### Search over strain along [001] under uniaxial stress for a set band gap of SiO2 (I-42d)

The question is which strain along [001] under uniaxial stress brings the band gap of SiO2 (I-42d) to 5.942 eV, within 0.004 eV. Calculations with WC in ABINIT 10.8.3 answer it. The structures were relaxed beforehand with PBEsol. Runs are possible only at -2, -1, 0, +1 and +2 %.

At -2 %, the first result is 5.967 eV. The first setting lay at the edge of the range. The resulting value was too high. The search could only continue in one direction. It continued with 0 %. The value there is 5.931 eV. Fitting a straight line to the last two points puts the target at about -0.6 %. The run at -1 %, the nearest option, gives 5.950 eV. The search ends without a match. The target of 5.942 eV lies between the results for -1 % and 0 %. Both results fall outside the tolerance. -1 % comes closest, with 5.950 eV. Linear interpolation puts the target at about -0.6 %.